Which of 10 crystals of space group Fmm2 comes to a volume per atom of 13.4 Å³, within 0.2 Å³, was determined through successive EAM calculations in LAMMPS, one candidate per run. For all candidates, the mean atomic mass is known beforehand, as shown below.

```
candidate    mean atomic mass (u)
Fe2Co3Ni2Pt                    75
Ni3Au2Pd2Pt                   122
Ta2W2Mo                       165
Fe4Co6NiPt                     69
Fe2CoNi2Pt3                   109
Ta3Co2Mo                      126
W4Mo3                         146
TaW3Mo                        166
TaWMo                         154
CoNi12PdPt2                    79
```

For crystals of space group Fmm2, earlier calculations indicate that the volume per atom is mostly larger where the mean atomic mass is higher. The search made use of this. For Ta2W2Mo, the first crystal calculated, the volume per atom is 16.6 Å³. This is too high, so a crystal with a lower mean atomic mass is taken next: Fe2CoNi2Pt3, with a mean atomic mass of 109 u. It gives 11.9 Å³. From the last two results, a linear estimate points to a mean atomic mass of about 127 u. Among the crystals not yet calculated, Ta3Co2Mo lies nearest, at 126 u, and gives 15.2 Å³. A straight line through the last two results puts the target at a mean atomic mass of about 117 u. Of the remaining candidates, Ni3Au2Pd2Pt comes closest with 122 u, and it gives 14.0 Å³. The search ended without a match. Taken together, the results and the rule that guided the search place the sought crystal at a mean atomic mass between 109 u and 122 u, yet none of the remaining candidates falls within that interval. The closest value obtained was that of Ni3Au2Pd2Pt, at 14.0 Å³.